Among 15 crystals that contain molybdenum, I wanted one with a formation energy of -0.977 eV/atom, to within 0.040 eV/atom. The formation energy was calculated with PBE in VASP for one candidate at a time. Known mean atomic mass of the candidates:

```
candidate   structure  mean atomic mass (u)
ZrMoGe2          R-3m                    83
TiMoN2             Cc                    43
MoSeO6           Cmmm                    34
NbMo3N4         Pm-3m                    55
NbW2Mo3          Amm2                   125
Al5CuMo2       P4/mmm                    49
WMoO6            P4/n                    47
MnMoN           I-4m2                    55
V4MoAs3        I4/mcm                    66
TaNb4W2Mo3       Amm2                   121
TaBeNi3Mo       P-3m1                    77
IrMoSiGe         Pmm2                    97
Cr4MoN5          R-3m                    37
MoTe2            Pa-3                   117
WMo6C7             Cm                    60
```

For crystals that contain molybdenum, earlier results point to a pattern: a higher mean atomic mass usually comes with a higher formation energy. That is what I went by here. For TaBeNi3Mo, the first one I calculated, the formation energy is -0.243 eV/atom. That is too high, so next is a crystal with a lower mean atomic mass: MoSeO6, with 34 u. It gives -0.995 eV/atom. This crystal is the match, and the search is finished after two runs.